This section shows how the pressure needed for a band gap of 2.28 eV in La2HfPbO6 (R-3) can be found by calculation. We accept a deviation of 0.02 eV and use r2SCAN in the unnamed plane-wave code. The available settings are limited to 0, 1.5, 3 and 6 GPa, and the answer must be sought among these.

To begin with, we try 1.5 GPa, and the result is 2.57 eV.
Because the value is too high and one run gives no sense of direction, we make a second run, at 3 GPa. This gives 2.47 eV.
A linear estimate from the last two runs places the target near 5.9 GPa. The closest setting we can use is 6 GPa, and there the result is 2.27 eV.
The result meets the target of 2.28 eV within the tolerance, and no further runs are needed.